# Minimum direct gap across films with (100) faces: locating a target value

Which of 13 films with (100) faces reaches a minimum direct gap of 2.211 eV, to within 0.100 eV? Candidates are calculated in turn with r2SCAN in the unnamed plane-wave code.

Earlier calculations give the mean nearest-neighbour distance of each candidate, listed in the table below.

```json
[
  {"candidate": "Sr2TaGaO6(100)", "crystal structure": "I4/m", "film": "8.3 Å", "mean nearest-neighbour distance (Å)": 2.02},
  {"candidate": "Ag2HgGeSe4(100)", "crystal structure": "I-42m", "film": "8.8 Å", "mean nearest-neighbour distance (Å)": 2.45},
  {"candidate": "Lu4S5O(100)", "crystal structure": "C2", "film": "14.7 Å", "mean nearest-neighbour distance (Å)": 2.41},
  {"candidate": "SnO2(100)", "crystal structure": "rutile", "film": "14.5 Å", "mean nearest-neighbour distance (Å)": 2.04},
  {"candidate": "Na3VO4(100)", "crystal structure": "I-42m", "film": "7.5 Å", "mean nearest-neighbour distance (Å)": 1.89},
  {"candidate": "InTlS2(100)", "crystal structure": "I4/mcm", "film": "11.6 Å", "mean nearest-neighbour distance (Å)": 2.69},
  {"candidate": "YSc4N5(100)", "crystal structure": "C2/m", "film": "14.1 Å", "mean nearest-neighbour distance (Å)": 2.15},
  {"candidate": "Ag2HgSiTe4(100)", "crystal structure": "I-42m", "film": "12.6 Å", "mean nearest-neighbour distance (Å)": 2.61},
  {"candidate": "Sr3SiO(100)", "crystal structure": "Pnma", "film": "10.6 Å", "mean nearest-neighbour distance (Å)": 2.64},
  {"candidate": "HgSO4(100)", "crystal structure": "Pmn2_1", "film": "9.8 Å", "mean nearest-neighbour distance (Å)": 1.61},
  {"candidate": "Cu2SiS3(100)", "crystal structure": "Cmc2_1", "film": "5.4 Å", "mean nearest-neighbour distance (Å)": 2.16},
  {"candidate": "LiLaTiO4(100)", "crystal structure": "P4/nmm", "film": "5.6 Å", "mean nearest-neighbour distance (Å)": 2.00},
  {"candidate": "SrB2C2(100)", "crystal structure": "I4/mcm", "film": "10.8 Å", "mean nearest-neighbour distance (Å)": 1.74}
]
```

Within films with (100) faces, those with a larger mean nearest-neighbour distance have mostly shown a smaller minimum direct gap in earlier results, and the selection follows this rule.

Calculation starts with Ag2HgSiTe4(100), whose minimum direct gap comes out at 1.157 eV.

Since the result falls short of the target, the next choice is Cu2SiS3(100), whose mean nearest-neighbour distance of 2.16 Å is smaller. It yields 2.123 eV.

With this result the crystal sought is found, and no further candidates are examined.